This search looked for a crystal among 11 crystals that contain tantalum whose mean nearest-neighbour distance was 2.86 Å to within 0.01 Å. Each candidate was calculated separately with PW91 in SIESTA 5.4.2. For each candidate, the mean atomic mass was known beforehand:

```
candidate,mean atomic mass (u)
TiTaNb5N7 (I4mm),56.5
LaTaPb2O6 (R-3),83.0
TiTaN2 (Imm2),64.2
Ta3Au (Fm-3m),185.0
ZrTaAlC3 (C2/c),55.9
TiTa2NbN4 (P2/m),69.8
Hf4Ta2CN5 (P-3m1),96.5
Li2TaNbO6 (R3),38.4
NaLiTaNbO6 (R3),40.0
LuTaO4 (P2_1),70.0
TaAgO3 (R-3c),67.4
```

The choice was guided by earlier results for crystals that contain tantalum: in most of them, a higher mean atomic mass came with a larger mean nearest-neighbour distance.

Starting with TiTaNb5N7, the result was 2.17 Å. Since the last result fell short of the target, Ta3Au was tried next, as its mean atomic mass of 185.0 u was higher. It gave 2.86 Å. This crystal was accepted as the one sought, which ended the search.